Calculations with LDA in SIESTA 5.4.2 are used to find the strain along [100] under uniaxial stress at which the mean nearest-neighbour distance of W3MoS8 (Imm2) matches 2.384 Å, with a tolerance of 0.001 Å. Runs were possible at -4.5, -3, -1.5 and 0 % only, and the discussion below is confined to these settings.

At 0 %, the initial calculation yields a value of 2.389 Å.

At -3 %, the calculation gives 2.376 Å. This setting was selected because the preceding value was too high and because stretching a crystal usually moves its atoms apart.

From the last two runs, a linear estimate gives about -1.2 %. Of the available settings, -1.5 % lies closest, and it yields 2.383 Å.

This is sufficiently close to the target value of 2.384 Å, and the search ends here.

The entries below correspond to the runs just described and are given in the order of execution.

| strain (%) | mean nearest-neighbour distance (Å) |
|---|---|
| 0 | 2.389 |
| -3 | 2.376 |
| -1.5 | 2.383 |